### The maximum zone-centre phonon frequency without LO shift of crystals of three elements and the search for a target value

I wanted to find out which of 15 crystals of three elements had a maximum zone-centre phonon frequency without LO shift of 328.4 cm⁻¹, within 20.0 cm⁻¹. The candidates were calculated one at a time with PET-OMat-S in UPET 0.3.1. For each candidate, the mean nearest-neighbour distance was known from earlier calculations. The values were as follows.

\begin{tabular}{lrr}
\hline
candidate & structure & mean nearest-neighbour distance (Å) \\
\hline
Li8TaO6 & R-3 & 1.9361 \\
TlFe3S3 & P6\_3/m & 2.4456 \\
MnFeTe2 & P-3m1 & 2.6497 \\
TiNbSi4 & Amm2 & 2.5177 \\
GaCuSi & half-Heusler & 2.5085 \\
Hf3Ga3Mo2 & P6\_3/mcm & 2.7105 \\
CoNi2Pd & F-43m & 2.5121 \\
Hg2PCl & P3m1 & 2.5782 \\
AlB3N4 & Amm2 & 1.6057 \\
NaAgSe & Pnma & 2.8391 \\
Ni7PtSi8 & Cm & 2.3020 \\
Ni2AuSn & P4/mmm & 2.7075 \\
TaW2Si6 & C222 & 2.5575 \\
Co5CuPt2 & P3m1 & 2.5249 \\
Zn6SnSe7 & I4/mmm & 2.6364 \\
\hline
\end{tabular}

For crystals of three elements, earlier results had shown that a larger mean nearest-neighbour distance mostly went with a lower maximum zone-centre phonon frequency without LO shift. The next candidate was chosen with this in mind.

1. First, Co5CuPt2 was calculated, giving a maximum zone-centre phonon frequency without LO shift of 282.9 cm⁻¹.
2. The value was too low. The next candidate therefore had a smaller mean nearest-neighbour distance: TlFe3S3, with 2.4456 Å, which gave 319.7 cm⁻¹.

This identified the crystal that had been sought, so no more candidates were checked.